Which of 10 crystals with the fluorite structure has an elastic constant C44 of 10.4 GPa, within 2.0 GPa? We compute the elastic constant C44 one candidate at a time with MACE-MPA-0 in MACE 0.3.16.

The formation energy of each candidate is known from earlier calculations and listed below.

\begin{tabular}{lr}
\hline
candidate & formation energy (eV/atom) \\
\hline
NiAs2 & -0.0750 \\
NiCu2 & 0.4597 \\
AuSn2 & -0.1338 \\
NiSi2 & -0.3517 \\
ZrO2 & -3.4540 \\
CoSi2 & -0.4883 \\
NiPt2 & 0.2168 \\
SnO2 & -1.6081 \\
CoCu2 & 0.6774 \\
PtSn2 & -0.4664 \\
\hline
\end{tabular}

Among crystals with the fluorite structure, a higher formation energy has mostly gone with a lower elastic constant C44 in earlier results. The choice follows this. The first candidate is PtSn2, with an elastic constant C44 of 17.6 GPa. Since the value is too high, we pick AuSn2 with its higher formation energy (-0.1338 eV/atom) and obtain 10.0 GPa. The target, 10.4 GPa, is met within tolerance, so the search ends with this crystal after two runs.